Picking out one of the crystals that contain barium by its band gap

The question is which of 10 crystals that contain barium reaches a band gap of 4.67 eV, give or take 0.20 eV. Each candidate gets its own HSE06@PBE calculation in GPAW. All structures had already been relaxed with PBEsol before these calculations.

The table below gives the mean atomic mass for all candidates, known in advance.

| candidate | structure | mean atomic mass (u) |
|---|---|---|
| Ba3Hf2PbO9 | P4/mmm | 74.68 |
| BaGaSnH | P3m1 | 81.69 |
| Ba2WTeO8 | I-4 | 59.51 |
| Ba3As2O8 | R-3m | 53.06 |
| BaGe3SnO9 | P-6c2 | 44.14 |
| BaSr3Sn4O8 | P1 | 62.69 |
| KBaZrNbO6 | F-43m | 45.66 |
| Ba2SnO4 | I4/mmm | 65.34 |
| Ba3Na3BiP2 | P-6 | 83.54 |
| Ba4Mg2P3Cl3 | C2/m | 66.43 |

Here's a helpful pattern: among crystals that contain barium, the mean atomic mass and the band gap tend to move in opposite directions. A higher mean atomic mass mostly means a smaller band gap.

First up is Ba3Hf2PbO9: 2.07 eV. Since the result is below the target, we pick Ba3As2O8 with its lower mean atomic mass of 53.06 u. That gives 6.16 eV. From a straight line through the last two results, the target sits at about 60.94 u in mean atomic mass. Nearest of the remaining candidates is Ba2WTeO8 (59.51 u), which gives 4.85 eV. So this is the crystal we were looking for.